The aim is to find which of 10 crystals of space group Cmmm has a density of 4.990 g/cm³ within 0.200 g/cm³. Calculations with PBE in the unnamed code treat the candidates one after the other.

For every candidate, the mean atomic mass is already known and appears in the table below.

```
candidate,mean atomic mass (u)
GeN,43.3
Ta2Al5,71.0
Ti3PdSi,55.6
Mg4H,19.6
Si3As2,46.8
CaS2,34.7
KLaC,63.3
La3N2,88.9
Se,79.0
TaRuGe3,100.0
```

In earlier results for crystals of space group Cmmm, crystals with a higher mean atomic mass mostly show a higher density. The search relies on this trend.

The search begins with TaRuGe3, which yields 8.931 g/cm³. This is too high, so we turn to a crystal with a lower mean atomic mass: Ti3PdSi, with a mean atomic mass of 55.6 u, gives 5.702 g/cm³. A straight line through the last two results puts the target at a mean atomic mass of about 45.8 u. Of the remaining candidates, Si3As2 comes closest (46.8 u) and gives 3.416 g/cm³. The results to date and the search rule narrow the mean atomic mass of the wanted crystal to the range from 46.8 u to 55.6 u. No candidate that we have not yet tried falls within it, so the search stops after three runs. The closest value comes from Ti3PdSi, at 5.702 g/cm³.